Using LDA in Quantum ESPRESSO 7.5, I searched for the biaxial strain in the (0001) plane at which GaCuO2 (R-3m) has a band gap of 1.08 eV, within 0.01 eV. Only the settings -1, 0, +1 and +2 % are open to calculation here.

The first run, at 0 %, gives 1.16 eV. That is too high, and one run does not show which way to go, so I made a second run at -1 %. It gives 1.19 eV. Taking the last two runs and joining them by a straight line gives about +2.7 % for the target. Running +2 %, the closest available, gives 1.08 eV. That result lies close enough to the target of 1.08 eV, and the search stops after three runs.